# Search of crystals that contain hydrogen for a given transverse speed of sound

Which of 10 crystals that contain hydrogen has a transverse speed of sound of 3.836 km/s, within 0.100 km/s? Candidates are calculated one by one with PBEsol in VASP 6.6.1.

Known mean atomic mass for each candidate:

\begin{tabular}{lr}
\hline
candidate & mean atomic mass (u) \\
\hline
Mg2H3F (Imma) & 11.77 \\
ScH2F (P4/mmm) & 16.49 \\
KNa3H4 (Pm-3m) & 14.01 \\
Cs3KH4 (Pm-3m) & 55.23 \\
Li2HF (C2/m) & 8.47 \\
K4H3I (Pm-3m) & 35.79 \\
Ca2OsH6 (Fm-3m) & 30.71 \\
KPH2SeO3 (Cm) & 24.88 \\
Li4H3Cl (Pm-3m) & 8.28 \\
KHBr2 (I4/mcm) & 49.98 \\
\hline
\end{tabular}

Among crystals that contain hydrogen, earlier results link a higher mean atomic mass to a lower transverse speed of sound in most cases. The search uses this to pick the next candidate.

Starting with Mg2H3F, the transverse speed of sound comes out as 4.366 km/s. The result is above target, so ScH2F, with a higher mean atomic mass of 16.49 u, is next. It gives 3.819 km/s. Target met. This crystal ends the search after two runs.